The question is which biaxial strain in the (0001) plane brings the mean nearest-neighbour distance of Zr2HfS6 (P-3m1) to 2.607 Å, within 0.004 Å. Calculations with PBEsol in ABINIT 10.8.3 answer it. Runs are available only at -4.5, -3, -1.5 and 0 %.

First run, at 0 %: 2.532 Å. The first run used the setting at one end of the range, and its value came out too low. That leaves only the settings on one side, so -3 % is tried next. It gives 2.565 Å. Not far enough yet. Continuing in the same direction to -4.5 %: 2.606 Å. The result lies within tolerance. Total: three runs.